### Determination of the pressure at which Cd3Te2Se (P3m1) attains a specified density

For Cd3Te2Se (P3m1), runs with PET-MAD-S 1.6 in UPET were used to locate the pressure that gives a density of 6.32 g/cm³ ± 0.03 g/cm³. Results exist for the settings 0, 1.5, 3, 4.5 and 6 GPa only. Intermediate settings were not computed.

At 3 GPa, the initial calculation yields 5.99 g/cm³.

As pressure raises the density, and the value obtained so far was too low, the search continued with 6 GPa. The result was 6.30 g/cm³.

With this result the target of 6.32 g/cm³ is met within the tolerance, and the search ends.